The task is to find, among 13 crystals of space group I-4 that contain oxygen, one whose elastic constant C33 is 305 GPa within 10 GPa. The elastic constant C33 comes from MACE-MPA-0 calculations in MACE, run for one candidate at a time.

Earlier calculations already provide the formation energy of all candidates:

```
candidate   formation energy (eV/atom)
LaTaSi2O8                        −3.00
LuHf2TaO8                        −3.54
Cd4SiSnO8                        −1.64
ZrHfSiGeO8                       −2.98
Al4AsP3O16                       −2.67
ZrHfTiGeO8                       −3.06
BeTeO4                           −1.55
ZnCu2SnO4                        −1.06
BeSeO4                           −1.48
Al4As3PO16                       −2.33
LaScTaNbO8                       −3.23
YNbGe2O8                         −2.45
BeSO4                            −2.01
```

Among crystals of space group I-4 that contain oxygen, a higher formation energy has mostly gone with a lower elastic constant C33 in earlier results, so the next candidate is chosen accordingly.

For Cd4SiSnO8, the first candidate, the result is 92 GPa. The last result lies below the target. Going to a lower formation energy, the choice is LuHf2TaO8 with −3.54 eV/atom, giving 310 GPa. This is close enough to 305 GPa, and the search ends here after two runs.